### Pd5B (I4/mmm): density against strain along [110] under uniaxial stress

At which strain along [110] under uniaxial stress does the density of Pd5B (I4/mmm) reach 10.55 g/cm³, within 0.01 g/cm³? Calculations with PBE in VASP answer this. The settings available for runs are -2.4, -1.2, 0, +1.2 and +2.4 %, and no others.

First run: at +2.4 %, the value is 10.42 g/cm³. The current value is too low. The next setting follows from physics, because stretching a crystal usually lowers its density. We choose +1.2 %. It yields 10.47 g/cm³. By a linear estimate, the target lies at about -0.7 %. The next run is at -1.2 %, the nearest available setting. It yields 10.56 g/cm³. The tolerance is met, so the search ends. It took three runs in total.